### Searching crystals of space group Cm that contain phosphorus for a target formation energy

To identify which of 13 crystals of space group Cm that contain phosphorus has a formation energy of −0.92 eV/atom within 0.03 eV/atom, we calculate the candidates one at a time with MACE-MPA-0 in MACE. The following table gives the volume per atom of each candidate as obtained in earlier calculations.

| candidate | volume per atom (Å³) |
|---|---|
| Ag10P2S8I3Cl | 24.738 |
| Al2InAsP2 | 23.322 |
| La2TaPO8 | 12.604 |
| Ta3Nb2P5 | 15.483 |
| Ga3InP4 | 22.384 |
| GaIn5As3P3 | 27.122 |
| Al12BiSb4AsP6 | 24.381 |
| Ga3BiSbP | 27.210 |
| Ga3SbAsPN2 | 17.994 |
| TaNb2AsP2 | 16.169 |
| AlGa5AsP5 | 21.220 |
| GaIn2As2P | 26.634 |
| TaNbP2 | 15.474 |

For crystals of space group Cm that contain phosphorus, earlier results link a larger volume per atom to a higher formation energy in most cases, which directs the search.

For Al12BiSb4AsP6, the first candidate, we obtain a formation energy of −0.33 eV/atom. This is too high, so we turn to a crystal with a smaller volume per atom: AlGa5AsP5, with 21.220 Å³, gives −0.28 eV/atom. Here AlGa5AsP5 breaks the expected trend, ending further from the target, and volume per atom therefore cannot decide alone. The search continues. To bring the value down, we select Ga3SbAsPN2, whose volume per atom of 17.994 Å³ is smaller, and obtain −0.02 eV/atom. Contrary to the rule of thumb, Ga3SbAsPN2 lands further from the target, which shows that volume per atom is not all that counts. The search goes on. Since the result is too high, the next candidate has a smaller volume per atom. For La2TaPO8 (12.604 Å³), we obtain −3.04 eV/atom. The straight line through the last two results meets the target at a volume per atom of about 16.388 Å³, so TaNb2AsP2, with 16.169 Å³, comes next. It gives −0.83 eV/atom. The last two results place the target at a volume per atom of about 16.024 Å³ on a straight line. Nearest among the remaining crystals is Ta3Nb2P5 (15.483 Å³), which gave −0.92 eV/atom. The result identifies this crystal as the one sought.